B3Sb2P (P3m1): adjusting biaxial strain in the (0001) plane to reach a given minimum direct gap

The question is which biaxial strain in the (0001) plane gives B3Sb2P (P3m1) a minimum direct gap of 1.114 eV, allowing a deviation of 0.020 eV. I answer it with FLEUR MaX-R8.1, at the PBE level. The structures used here had been relaxed beforehand with PBEsol, not with the method of the calculations themselves. For this question I am restricted to runs at -1, 0, +1 and +2 %.

At +2 % the result is 0.701 eV. I began at an extreme setting, and the value came out too low. That leaves the settings on a single side, and of these I take 0 % next. The result is 0.970 eV. From the last two runs, a straight line points to about -1.1 %. At -1 %, the nearest available setting, the result is 1.107 eV. This result lies close enough to 1.114 eV, and the search ends after three runs.